The aim is to find which of 13 crystals of space group P4/mmm has a transverse speed of sound of 1.518 km/s, within 0.100 km/s. The transverse speed of sound is calculated for one candidate at a time with SevenNet-l3i5 in SevenNet 0.13.0.

For every candidate, the mean atomic mass is known beforehand, as shown below.

```
candidate  mean atomic mass (u)
TiRuCN                    43.74
LaTi2BiO6                 53.96
Sc2TiAlO6                 26.08
GaInSe2                   85.62
NaTi2BiO6                 42.37
Ba2TiRuO6                 51.96
LaYAl2O6                  37.78
Sr2RuPbO6                 57.95
Mn6GeSn                   65.12
Cs2HgPBr6                 97.68
Ca2ZnCdO4                 40.24
TaTeF2                    86.64
NaEuTl2                  145.93
```

The choice was guided by earlier results for crystals of space group P4/mmm, among which those with a higher mean atomic mass mostly have a lower transverse speed of sound.

The first calculation, for Mn6GeSn, gives 2.727 km/s. Too high, so a crystal with a higher mean atomic mass is tried: Cs2HgPBr6, at 97.68 u, which gives 1.552 km/s. This crystal meets the target within the tolerance, which ended the search after two runs.